This entry seeks the biaxial strain in the (100) plane at which NiPtGe2 (Pm) has an in-plane stress of −2.58 GPa. A deviation of 0.50 GPa is accepted. The runs use PBEsol in VASP 6.6.1. Each run must use one of the settings -2.4, -1.2, +1.2 and +2.4 %.

The first run, at +1.2 %, gives 2.59 GPa. The value so far is too high. It is known that more stretching needs more tensile stress. The next setting is chosen on the side this points to. That setting is −1.2 %. It gives −2.85 GPa. The tolerance is met. The search is complete after two runs.